Calculations with PBEsol, run in VASP, are used to find the share of As replaced by N that gives GaAs (zinc blende) a shear modulus of 71.19 GPa within 3.00 GPa. Calculations are possible at 0, 25, 50, 75 and 100 % and at no other settings.

Starting at 100 %, the result is 106.38 GPa. Since the first run was made at an extreme setting and returned a value that was too high, the search can continue in one direction only. The next run used 75 % and gave 72.84 GPa. The result lies within the tolerance of the target value, so the search is complete after two runs.